## Pressure needed to reach a target maximum atomic spin moment in MnNi (CsCl type)

We look for the pressure at which the maximum atomic spin moment of MnNi (CsCl type) equals 3.386 μB, allowing a tolerance of 0.006 μB. The answer comes from calculations with PBEsol in VASP 6.6.1. The data set covers the settings 0, 5, 10, 15 and 20 GPa and no others.

A first calculation at 0 GPa yields 3.418 μB. The search began at one boundary of the settings, where the value proved too high. Moving to the only side left, it tries 5 GPa and finds 3.385 μB. With 3.385 μB at 5 GPa, the target is met, and we stop after two runs.